We seek, among 9 crystals that contain nickel, a crystal whose shear modulus equals 30 GPa to within 2 GPa, calculating the shear modulus of each candidate in turn with LAMMPS using EAM.

As a starting point, the volume per atom of every candidate is available from earlier calculations, and these values are given in the following table.

| candidate | volume per atom (Å³) |
|---|---|
| CoNi4 (C2/m) | 10.95 |
| Co3Ni4Pt (P2/m) | 11.26 |
| Co2NiPt (R3m) | 12.00 |
| CoNi4Cu (Cm) | 11.17 |
| Zr3Al3NiCu2 (P-62m) | 16.46 |
| Co2Ni5Pt (I4/mmm) | 11.19 |
| FeNiPdPt (Pmm2) | 12.96 |
| Ni5Ag2 (C2/m) | 13.20 |
| FeCoNi2PdPt3 (Pmm2) | 12.79 |

The choice of candidates was guided by earlier results for crystals that contain nickel, in which a larger volume per atom is mostly accompanied by a lower shear modulus.

Ni5Ag2 is taken as the first candidate and yields 33 GPa. Because the last value is too high, Zr3Al3NiCu2 is chosen next for its larger volume per atom of 16.46 Å³, yielding 31 GPa. As this result meets the target within the tolerance, this crystal is the one being looked for, and the search was complete after two runs.